Tuning the mean nearest-neighbour distance of Mn2Ni5Pt (P4/mmm) by strain along [100] under uniaxial stress

At which strain along [100] under uniaxial stress does the mean nearest-neighbour distance of Mn2Ni5Pt (P4/mmm) come to 2.5119 Å, within 0.0010 Å? Calculations with PET-OMat-S in UPET 0.3.1 answer this. Runs are available only at the following settings: -3, -2, -1 and 0 %.

The search starts at 0 %, which gives 2.5269 Å.

Going to -1 % is the natural next step, because the value is too high and stretching a crystal usually moves its atoms apart. The run at -1 % gives 2.5189 Å.

From a straight line through the two latest results, the target should be reached at roughly -1.9 %. At -2 %, the nearest setting available, the result is 2.5113 Å.

This is close enough to 2.5119 Å, so no further runs are needed.